The goal is a lattice parameter c of 5.84 Å for Cd4TeSe2S (Pmm2), with a tolerance of 0.02 Å. We vary the share of Cd replaced by Zn and calculate each case with Stillinger-Weber in LAMMPS. Only a fixed set of settings can be run: 0, 25, 50, 75 and 100 %.

A first calculation at 100 % gives 5.74 Å.

The opening run, at one extreme of the settings, fell short of the target. Because of this, only settings on one side are left. We try 75 % next and obtain 5.83 Å. That value is near enough to the target, so we stop after two runs.